Question: at which pressure does the minimum direct gap of Ti2O3 (R-3m) reach 0.435 eV, within 0.004 eV? Calculations with LDA in Quantum ESPRESSO 7.5 answer it. The calculations use structures relaxed beforehand with PBE. Runs are available only at 0, 1.5, 3 and 6 GPa.

At 0 GPa, the first run gives 0.445 eV. The first run used the setting at the end of the range, and its value was too high. Only settings on one side remain. The next run uses 3 GPa and gives 0.410 eV. A straight line through the last two runs reaches the target at about 0.9 GPa. The nearest setting available is 1.5 GPa. It gives 0.426 eV. Result: no setting found. The target, 0.435 eV, sits between the values for the neighbouring settings 0 GPa and 1.5 GPa. 1.5 GPa is nearest with 0.426 eV. A linear estimate places 0.435 eV at about 0.8 GPa.